This search goes through 13 crystals of three elements to find one with a maximum zone-centre phonon frequency without LO shift of 231.5 cm⁻¹ within 20.0 cm⁻¹. Candidates are calculated one by one using PBEsol in GPAW 26.7.0. We start from the volume per atom of each candidate, which earlier calculations provide. The table shows the values.

| candidate | structure | volume per atom (Å³) |
|---|---|---|
| CaFe2As2 | I4/mmm | 15.91 |
| Si3SnC4 | P3m1 | 11.69 |
| CaPbO2 | P-6m2 | 15.38 |
| Al2BiP | R-3m | 20.49 |
| Li2CdPd | Heusler | 14.70 |
| BaTeSe | Fmmm | 34.14 |
| CsLiSe | P4/nmm | 28.15 |
| TaNiSi | half-Heusler | 14.76 |
| MgGeN2 | R-3m | 9.47 |
| InNiSb | half-Heusler | 19.64 |
| Sc2AlN3 | Immm | 10.29 |
| Ca4BiAs | I4mm | 29.39 |
| Ga4As3P | P-43m | 22.39 |

Within crystals of three elements, earlier results link the two properties. Crystals with a larger volume per atom mostly have a lower maximum zone-centre phonon frequency without LO shift, and we pick the next candidate with this in mind.

For CaPbO2, the first crystal we try, the result is 460.4 cm⁻¹. The value is above the target, so we go to a larger volume per atom. Ga4As3P, with 22.39 Å³, gives 343.9 cm⁻¹. Drawing a straight line through the last two points, we expect the target near a volume per atom of 29.15 Å³. We pick Ca4BiAs (29.39 Å³), the nearest remaining, and get 229.7 cm⁻¹. This crystal meets the target of 231.5 cm⁻¹ within the tolerance, so we stop after three runs.